## A search for a set minimum direct gap across crystals of space group P-6m2

We search 8 crystals of space group P-6m2 for a minimum direct gap of 1.640 eV within 0.050 eV, running PBE in SIESTA 5.4.2 on one candidate after another. The crystal structures come from an earlier relaxation with PBEsol. The following table gives the mean atomic mass of every candidate.

| candidate | mean atomic mass (u) |
|---|---|
| Ca4Sb2Se | 69.0 |
| YAlN2 | 36.0 |
| Pb6SeS5 | 123.5 |
| Sc3AlN4 | 27.2 |
| AlGaIn2S6 | 51.9 |
| AlGaIn2O6 | 42.2 |
| Sc5GaN6 | 31.5 |
| InAlN2 | 42.5 |

Within crystals of space group P-6m2, a higher mean atomic mass mostly means a smaller minimum direct gap, as earlier results show. This trend steers the selection.

1. The first candidate is Pb6SeS5, with a minimum direct gap of 1.283 eV.
2. Below target. Next comes Ca4Sb2Se, with a lower mean atomic mass (69.0 u), and the result is 1.488 eV.
3. Fitting a straight line to the last two points gives a mean atomic mass of roughly 28.6 u. Of the remaining crystals, Sc3AlN4 comes closest at 27.2 u. It yields 1.664 eV.

This crystal satisfies the target of 1.640 eV within the tolerance, and the search closes after three runs.